The aim is the pressure at which the shear modulus of ZrB2 (P6/mmm) comes to 249 GPa, within 1 GPa. The runs use PBEsol in Quantum ESPRESSO. Calculations are available only at 0, 2.5, 5, 7.5 and 10 GPa.

The search starts at 5 GPa, which gives 255 GPa. Above the target, and with one run the way to go is unclear. The run at 10 GPa gives 266 GPa.

The linear estimate from the last two runs is about 2.3 GPa. The closest setting available is 2.5 GPa, which gives 249 GPa. That result meets the target of 249 GPa within the tolerance. The search stops after three runs.

For reference, the full set of runs follows in chronological order.

```
pressure (GPa)	shear modulus (GPa)
5	255
10	266
2.5	249
```